**Finding the pressure that gives SrO (rock salt) the wanted lattice thermal conductivity at 300 K**

The question here is at which pressure the lattice thermal conductivity at 300 K of SrO (rock salt) reaches 32.82 W/(m K), within 0.30 W/(m K). We answer it with PBEsol calculations in VASP. Runs can only be done at the following settings: 0, 4, 8, 12 and 16 GPa.

We start at 0 GPa and get 12.41 W/(m K). With the first run at one end of the range and its value too low, the remaining choices all lie on one side. Running 4 GPa gives 20.02 W/(m K). The last two runs, joined by a straight line, point to about 10.7 GPa. So we take 12 GPa, the closest available setting, which gives 32.16 W/(m K). The last step went the right way but not far enough, so we go further, to 16 GPa. It gives 33.68 W/(m K). Between the neighbouring settings 12 GPa and 16 GPa, the result passes 32.82 W/(m K), but neither run is close enough to count. The best we have is 12 GPa, with 32.16 W/(m K). If the result changed linearly between the two, the target would be reached at about 13.7 GPa.

Every run from the steps above, in order:

| pressure (GPa) | lattice thermal conductivity at 300 K (W/(m K)) |
|---|---|
| 0 | 12.41 |
| 4 | 20.02 |
| 12 | 32.16 |
| 16 | 33.68 |